For SnS2 (CdI2 type), the band gap depends on the biaxial strain in the (0001) plane. The search seeks a band gap of 1.25 eV, within 0.02 eV. The calculations use ABINIT 10.8.3 with PBE+D3. The geometries come from an earlier relaxation with PBE+D3(BJ). The possible settings are -1.6, -0.8, 0, +0.8 and +1.6 %. Values between them were not calculated.

At 0 %, the first result is 1.17 eV. The result is too low. A second run at +0.8 % shows the direction. It gives 1.09 eV.

A linear estimate from the last two runs puts the target near -0.80 %. The closest setting is -0.8 %, which gives 1.25 eV. This is close enough to the target. The search took three runs in all.